The aim is a crystal with a minimum optical phonon frequency of 72.93 cm⁻¹, within 3.00 cm⁻¹, chosen from 8 crystals that contain carbon. Candidates are calculated one by one with PBEsol in VASP. For each candidate the volume per atom is already available from earlier calculations. I list them here.

```
candidate,structure,volume per atom (Å³)
CO2,I-42d,7.64
SrAs2C,R-3m,33.09
K2SrC2O6,R-3m,14.83
Si2CO6,C2,10.37
CaMgC2O6,R-3,10.62
AlGaCO,R3m,11.95
Na2MgC2O6,R-3,10.45
MgSiSeC,R3m,18.40
```

Earlier results for crystals that contain carbon show that those with a larger volume per atom mostly have a lower minimum optical phonon frequency. I use this to guide my choice.

The first candidate is MgSiSeC. It gives 109.86 cm⁻¹. The result is too high. The next candidate should have a larger volume per atom, so I take SrAs2C, with 33.09 Å³, and obtain 72.23 cm⁻¹. The result lies within the tolerance of the target, which makes this the crystal I wanted.